## Finding the share of O replaced by S for a target band gap in NaO (P-62m)

The task is to find the share of O replaced by S that gives NaO (P-62m) a band gap of 3.0 eV. The result may differ from the target by 0.1 eV. Each run uses PBEsol0 in the unnamed plane-wave code. The geometries come from an earlier relaxation with PBEsol, a separate method. Runs can be carried out at 0, 16.7, 66.7, 83.3 and 100 % and at no other settings.

We begin with a run at 83.3 %. This gives 2.8 eV.

This value is too low. One run does not show which way to go. A second run is therefore made at 100 %. It gives 2.6 eV.

Drawing a straight line through the last two results gives about 67 % for the target. The nearest setting available is 66.7 %. It yields 3.0 eV.

The result falls inside the tolerance. The search is complete.